The search described here concerns the pressure at which the minimum direct gap of TiMnO3 (R3c) attains 0.756 eV, allowing a deviation of 0.010 eV. It relies on calculations with PBEsol, run in GPAW. Calculations can be performed only at the following settings: 0, 2.5, 5, 7.5 and 10 GPa.

The first run, at 2.5 GPa, gives 0.800 eV. This value is too high, and a single run does not indicate in which direction to proceed. A second run is therefore made at 0 GPa, giving 0.852 eV. A straight line fitted to the last two values meets the target at approximately 4.6 GPa. The run at 5 GPa, the setting closest to this estimate, returns 0.752 eV. The target is thereby reached within the tolerance, and the search closes after three runs.

The following table summarizes all runs in the order in which they were performed.

| pressure (GPa) | minimum direct gap (eV) |
|---|---|
| 2.5 | 0.800 |
| 0 | 0.852 |
| 5 | 0.752 |